Crystals that contain silicon with a given minimum direct gap

Which of 16 crystals that contain silicon has a minimum direct gap of 4.8 eV, within 0.2 eV? The minimum direct gap is calculated for one candidate at a time with SCAN in VASP 6.6.1. Earlier calculations give the following mean nearest-neighbour distances for the candidates.

| candidate | structure | mean nearest-neighbour distance (Å) |
|---|---|---|
| TiSiO4 | Cmmm | 1.82 |
| SnSiO4 | F-43m | 1.66 |
| HfNiSi | half-Heusler | 2.48 |
| SiGe | Pmc2_1 | 2.38 |
| SiGe2 | C2/m | 2.38 |
| SiGe7 | P3m1 | 2.44 |
| HfSiO4 | Cmmm | 1.84 |
| Si2Sn | I4_1/amd | 2.46 |
| Si3N4 | I-43d | 1.74 |
| Si3Ge5Sn2 | I-4m2 | 2.47 |
| TiSiC2 | P3m1 | 1.91 |
| Si7Sn | P-4m2 | 2.39 |
| Zr2Si3C5 | P3m1 | 1.96 |
| Si5Sn2Pb | P-42m | 2.48 |
| BeSiN2 | I-42d | 1.75 |
| SiGeN2O | Cm | 1.70 |

Candidates are selected according to a trend among crystals that contain silicon: earlier results show that a larger mean nearest-neighbour distance mostly goes with a smaller minimum direct gap.

1. The first candidate, HfNiSi, gives a minimum direct gap of 1.3 eV.
2. To raise the result, Si3N4, with a smaller mean nearest-neighbour distance of 1.74 Å, is calculated next: 4.9 eV.

This crystal meets the criterion, and the search concludes after two runs.